# Which pressure yields the wanted volume per atom for La2AlRuO6 (P4/mmm)

The volume per atom of La2AlRuO6 (P4/mmm) should come to 11.39 Å³, within 0.02 Å³. The pressure that achieves this is sought with PET-OMat-S in UPET. Runs are possible only at 0, 2.5, 5 and 7.5 GPa.

At 0 GPa, the first result is 11.83 Å³. The value so far is too high. Since pressure lowers the volume per atom, the next setting is 2.5 GPa. It gives 11.68 Å³. By a linear estimate, the target lies near 7.3 GPa. The next run uses the nearest setting, 7.5 GPa, and returns 11.40 Å³. That is within the tolerance of the target, so the search ends.